Screening crystals that contain arsenic for a target shear modulus

Target: a shear modulus of 25.55 GPa within 1.00 GPa, among 14 crystals that contain arsenic. Each candidate is calculated in turn with HSE06 in VASP 6.6.1.

From previous calculations, the candidates have the following volumes per atom:

```
candidate      structure  volume per atom (Å³)
Mg2SiSnAs4           I-4                25.398
CdSiSbAs      I2_12_12_1                26.972
Al4GaAs3N2         I-4m2                17.104
MgGeSbAs      I2_12_12_1                27.768
Mg2Ge2SbAs2P          C2                25.377
Ga2CdSiAs4         I-42m                23.446
MgSiAs2            I-42d                23.324
MgSnAs2            I-42d                27.566
B2SbAs             P-4m2                15.670
In2CdSiAs4         I-42m                26.124
SrMg2AsP            P3m1                24.025
Li2Mg2BiAs         P-4m2                22.452
CdSiAs2            I-42d                23.907
Al4GaSb2As3        I-4m2                25.240
```

Among crystals that contain arsenic, those with a larger volume per atom have mostly had a lower shear modulus in earlier results, which guides the search.

First candidate: Ga2CdSiAs4, 41.87 GPa. The result is too high, which points to a larger volume per atom. The next candidate is therefore In2CdSiAs4, with a volume per atom of 26.124 Å³, and it gives 32.83 GPa. Above the target, so a larger volume per atom is tried next. MgSnAs2, at 27.566 Å³, gives 25.67 GPa. This crystal is the one looked for, and the search ends here.